The search covered 10 crystals of space group I4mm, and the aim was a mean nearest-neighbour distance of 2.538 Å, within 0.030 Å. The mean nearest-neighbour distance was obtained for each candidate in turn with PET-MAD-S 1.6 in UPET. Already known for all candidates was the mean atomic mass, as shown in the following table.

| candidate | mean atomic mass (u) |
|---|---|
| HfTiPb2O6 | 74 |
| VSiGe | 51 |
| BaNi2AsP | 72 |
| HgSnPb3S5 | 110 |
| Cs2SnI4BrCl | 112 |
| Al6CuIrMo | 57 |
| CdIrSi3 | 78 |
| ZrHfCu | 111 |
| GeAs | 74 |
| SrYGaO4 | 44 |

Among crystals of space group I4mm, a higher mean atomic mass had mostly gone with a larger mean nearest-neighbour distance in earlier results. The choice of candidates followed this trend.

The first crystal calculated was HgSnPb3S5. Its mean nearest-neighbour distance came out at 2.682 Å.

The value lay above the target. The next candidate therefore had a lower mean atomic mass: CdIrSi3, with 78 u, which gave 2.509 Å.

With this, the crystal in question had been found, and the search concluded.